The task is to find, among 8 crystals of space group R3m, a crystal with an effective hole mass of 0.573 mₑ, give or take 0.020 mₑ. Calculations with r2SCAN+rVV10, carried out in VASP, are made for one candidate after another. Before these calculations, the crystal structures had been relaxed with a different method, namely r2SCAN. Each candidate's minimum direct gap is available from earlier calculations, and the table that follows sets these values side by side.

| candidate | minimum direct gap (eV) |
|---|---|
| Al7As6P | 2.51 |
| Ga7As6P | 1.05 |
| AlGa2In2P5 | 1.16 |
| ZrTiPb2O6 | 3.12 |
| AlB4N5 | 4.63 |
| MgZnSe2 | 2.19 |
| Al2Ga3N5 | 2.75 |
| GaB4N5 | 3.38 |

The choice of candidates is guided by what earlier results show for crystals of space group R3m, namely that those with a larger minimum direct gap mostly have a larger effective hole mass. The first candidate is Ga7As6P, and its effective hole mass comes out as 0.142 mₑ. The result falls short of the target. We therefore choose Al2Ga3N5, with its larger minimum direct gap of 2.75 eV, and the calculation gives 0.573 mₑ. For Al2Ga3N5 we obtain 0.573 mₑ, close enough to 0.573 mₑ, so the search is complete after two runs.